The search covers 10 films that contain indium, looking for an ionisation energy of 7.6 eV within 0.1 eV. I calculated the ionisation energy for one candidate at a time, with HSE06@PBE in GPAW. Before these calculations, the structures were relaxed with PBE, which is a different method from the one used for the values here.

Earlier calculations give the band gap for every candidate, listed here:

| candidate | crystal structure | film | band gap (eV) |
|---|---|---|---|
| Al2Ga2InAs5(010) | Cm | 4.1 Å | 2.4 |
| GaInS3(010) | Cm | 7.7 Å | 2.9 |
| LiInTe2(110) | I-42d | 11.5 Å | 2.4 |
| In2O3(010) | Pbcn | 5.6 Å | 1.9 |
| In2SbAs(10-10) | – | 8 Å, Sb at the surface | 0.7 |
| AlGaInP3(11-20) | P3m1 | 8.0 Å | 2.1 |
| AlInO3(010) | Cc | 6.1 Å | 3.6 |
| AlInAs2(11-20) | R3m | 4.2 Å | 2.4 |
| Al2InN3(11-20) | P3m1 | 4.9 Å | 1.8 |
| In2SbP(110) | – | 9 Å, P at the surface | 0.8 |

Earlier results for films that contain indium show that those with a larger band gap mostly have a higher ionisation energy. That gives a sensible way to choose which candidate to try. For the first run I took Al2InN3(11-20), and the result is 5.9 eV. Since the value falls short, the next candidate is AlInO3(010), whose band gap of 3.6 eV is larger. The result is 7.7 eV. That is close enough to 7.6 eV, so the search stops with this crystal.